### A search of crystals that contain carbon for a specified longitudinal speed of sound

We screen 10 crystals that contain carbon for a longitudinal speed of sound of 9.53 km/s, allowing 0.10 km/s, with sequential SevenNet-l3i5 calculations in SevenNet. For each candidate, the mean nearest-neighbour distance is known from earlier calculations, as the following table shows.

```json
[
  {"candidate": "MoSi2C3", "structure": "Imm2", "mean nearest-neighbour distance (Å)": 1.9060},
  {"candidate": "Ti3CN2", "structure": "C2/m", "mean nearest-neighbour distance (Å)": 2.1307},
  {"candidate": "TaNb2CN2", "structure": "I4mm", "mean nearest-neighbour distance (Å)": 2.1756},
  {"candidate": "SiC", "structure": "rock salt", "mean nearest-neighbour distance (Å)": 2.0257},
  {"candidate": "HfTaC2", "structure": "P4/mmm", "mean nearest-neighbour distance (Å)": 2.2727},
  {"candidate": "Zr2Hf4C3N3", "structure": "Pm", "mean nearest-neighbour distance (Å)": 2.2762},
  {"candidate": "HfWSiC", "structure": "R3m", "mean nearest-neighbour distance (Å)": 2.2999},
  {"candidate": "TaNb2CN2", "structure": "P-6m2", "mean nearest-neighbour distance (Å)": 2.2496},
  {"candidate": "Hf3C2N", "structure": "I4/mmm", "mean nearest-neighbour distance (Å)": 2.2936},
  {"candidate": "NbGeC2", "structure": "P3m1", "mean nearest-neighbour distance (Å)": 2.0356}
]
```

The choice of candidates follows a trend seen in earlier results for crystals that contain carbon. In these, a larger mean nearest-neighbour distance usually comes with a lower longitudinal speed of sound.

We start with HfWSiC and obtain a longitudinal speed of sound of 4.84 km/s. The result lies below the target, which points to SiC with its smaller mean nearest-neighbour distance of 2.0257 Å. It yields 11.76 km/s. A linear estimate from the last two results places the target near a mean nearest-neighbour distance of 2.1141 Å. The nearest remaining candidate, Ti3CN2 with 2.1307 Å, yields 9.49 km/s. The calculation for Ti3CN2 gives 9.49 km/s and thus meets the target.